GeO2 (rutile): adjusting the biaxial strain in the (001) plane to reach a set minimum direct gap

The task in this exercise is to find the biaxial strain in the (001) plane that brings the minimum direct gap of GeO2 (rutile) to 1.426 eV, to within 0.009 eV, using PBEsol as implemented in GPAW. Calculations are available only at the following settings: -1, -0.5, 0, +0.5 and +1 %.

We begin at 0 % and obtain 1.331 eV. Because the result is too low and one run gives no direction, we add a run at +0.5 %, which yields 1.286 eV.

Next, a straight line through the two latest points suggests about -1.06 %. The nearest available choice, -1 %, yields 1.431 eV. Since this result is within the tolerance of the target, no further run is needed.